The question addressed here is at which biaxial strain in the (0001) plane the strain normal to the plane of LiAlS2 (P3m1) reaches 1.3 %, within 0.2 %, and it is answered by PBEsol calculations in VASP. Calculations are available only at -3, -1.5, +1.5 and +3 %, so the answer can be given only in terms of these settings.

A first calculation at +3 % gives a value of -2.4 %.

The present value is too low. Given that a crystal that is stretched in a plane usually gets thinner across it, the appropriate step is towards -1.5 %, and the run at that setting returned 1.2 %. No further calculation is required, as this result already lies within the tolerance.